# Matching a target strain normal to the plane in AlCuS2 (I-42d) by varying the biaxial strain in the (110) plane

The task is set for AlCuS2 (I-42d). At which biaxial strain in the (110) plane does its strain normal to the plane come to 1.384 %, within 0.300 %? Calculations with PBEsol in the unnamed plane-wave code are used to answer this. The runs are limited to -3, -1.5, +1.5 and +3 %.

First, +3 % is tried. It gives -2.359 %. The present value is too low. The side to search is set by a known relation: a crystal that is stretched in a plane usually gets thinner across it. Accordingly -1.5 % is used. It yields 1.326 %. The result is close enough to 1.384 %, and the search is complete.